## Selecting among crystals of two elements by volume per atom

The question here is which of 11 crystals of two elements has a volume per atom of 12.48 Å³, within 0.80 Å³, with the volume per atom calculated for one candidate at a time at the LDA+U level in VASP. The mean atomic mass of every candidate is already known and is listed in the following table.

```
candidate           mean atomic mass (u)
TiO2 (fluorite)                    26.62
GdSb (rock salt)                  139.50
CdS (wurtzite)                     72.23
FeSe2 (Pnnm)                       71.26
GdBi (rock salt)                  183.12
SiO2 (P4_2/mnm)                    20.03
LaIn3 (Cu3Au type)                120.84
LuIn3 (Cu3Au type)                129.86
TiO2 (I4_1/amd)                    26.62
MoO2 (P4_2/mnm)                    42.65
HfO2 (P4_2/mnm)                    70.16
```

The choice of candidates was guided by earlier results for crystals of two elements, in which a higher mean atomic mass is mostly accompanied by a larger volume per atom. Calculated first, GdBi has a volume per atom of 30.50 Å³. Because the last value is too high, HfO2 is chosen next for its lower mean atomic mass of 70.16 u, yielding 12.09 Å³. The crystal thus satisfies the requirement, and the search concluded after two runs.